Finding the biaxial strain in the (001) plane at which the strain normal to the plane of Mn3AgN (P-4m2) is 0.779 %, within 0.100 %, took several PBEsol calculations in VASP 6.6.1, which I describe below. Bear in mind that the calculations can be set up at -2, -1, +1 and +2 % and at no other settings.

My starting point was +2 %, and the result there was -1.088 %.

Since the value was too low and a crystal that is stretched in a plane usually gets thinner across it, the sensible next step was +1 %. It gave -0.566 %.

The last two runs, joined by a straight line, point to about -1.6 %. I ran the nearest setting available, -2 %, which came out at 1.182 %.

On a straight line through the previous two points the target falls at about -1.3 %. Taking the nearest setting, -1 %, gave 0.557 %.

No setting reached the target in the end. -2 % and -1 % are neighbours among the available settings, and 0.779 % lies between their results, yet neither result falls within the tolerance. The closer of the two is -1 %, with 0.557 %, and a straight line between them reaches the target at about -1.4 %.